Matching a target mean nearest-neighbour distance within a set of crystals of space group P4mm

Here we search for a mean nearest-neighbour distance of 2.181 Å, within 0.005 Å, among 11 crystals of space group P4mm. Candidates are calculated one at a time with rigid-ion Morse in LAMMPS 22 Jul 2025. Before starting, here is the mean atomic mass of every candidate:

```
candidate   mean atomic mass (u)
BaSrZrSnO6                 53.09
BaSrTiSnO6                 48.75
Ba2ZrTiO6                  50.97
Ca2ZrTiO6                  31.52
MgZnO2                     30.42
Sr2ZrSnO6                  48.12
SrCaTiSnO6                 39.03
SrCaZrSnO6                 43.36
SrTiO3                     36.70
BaCaSn2O6                  51.08
Ba2SrTi3O9                 43.32
```

For crystals of space group P4mm, a higher mean atomic mass mostly goes with a larger mean nearest-neighbour distance, according to earlier results. This helps us decide which candidate to try. We start with Ba2SrTi3O9. Its mean nearest-neighbour distance is 2.143 Å. That is too low, so the next candidate should have a higher mean atomic mass: BaSrTiSnO6, with 48.75 u. It gives 2.151 Å. The value is too low, so we choose BaSrZrSnO6, which has a higher mean atomic mass of 53.09 u. The calculation gives 2.225 Å. A linear estimate gives a mean atomic mass of about 50.51 u for the target. The nearest remaining candidate is Ba2ZrTiO6 (50.97 u), which gives 2.181 Å. That is close enough to the target of 2.181 Å, so the search ends with this crystal after four runs.